### Which pressure gives Al (fcc) the Grüneisen parameter I wanted

At what pressure does Al (fcc) reach a Grüneisen parameter of 1.73, within 0.01? I worked it out with PBEsol calculations in VASP 6.6.1. Runs are only possible at 0, 3, 6 and 12 GPa, so I'll stick to those.

My first run was at 0 GPa, which gives 2.03.

With the first run placed at one end of the range of settings and its result too high, all remaining candidates lie on a single side. Among them, 6 GPa comes next, and it gives 1.84.

A straight line through the last two runs reaches the target at about 9.5 GPa. The nearest setting I can use is 12 GPa, which gives 1.73.

That falls inside the tolerance, and the search took three runs in total.